### Which of the crystals that contain oxygen has the wanted band gap

This entry searches 15 crystals that contain oxygen for one with a band gap of 5.5 eV, within 0.1 eV. Candidates are calculated one by one with G0W0@PBE in VASP. The crystal structures come from an earlier relaxation with PBE.

Candidates and their known mean atomic mass:

```
candidate,structure,mean atomic mass (u)
BaSrTi2O6,Fm-3m,41.7
Ba2HfO4,I4/mmm,73.9
YScO3,R32,36.4
CdCO3,R-3c,34.5
BaSrZr2O6,P4/mmm,50.3
ScGaO3,R3c,32.5
SiGeO4,I4_1md,27.5
Al2O3,R3m,20.4
HfTeO4,Cmmm,61.7
MgH4Cl2O2,C2/m,14.6
TiO2,Fd-3m,26.6
GaBO3,R-3c,25.7
HfAl2PbO6,Imm2,53.6
TiSiN2O,Cc,24.0
Sc2GaInO6,R3,37.0
```

For crystals that contain oxygen, earlier results indicate that the band gap is mostly smaller where the mean atomic mass is higher. The search uses this to decide which candidate to try.

1. The first candidate is Al2O3. Its band gap is 6.3 eV.
2. This is too high. The next candidate is SiGeO4, whose mean atomic mass is higher, at 27.5 u. It gives 5.1 eV.
3. A linear estimate from the last two results gives a mean atomic mass of about 25.1 u. The nearest candidate left is GaBO3 (25.7 u). Result: 6.1 eV.
4. The result is above the target. TiO2 has a higher mean atomic mass (26.6 u) and is tried next. It gives 5.5 eV.

That matches 5.5 eV. Search done after four runs.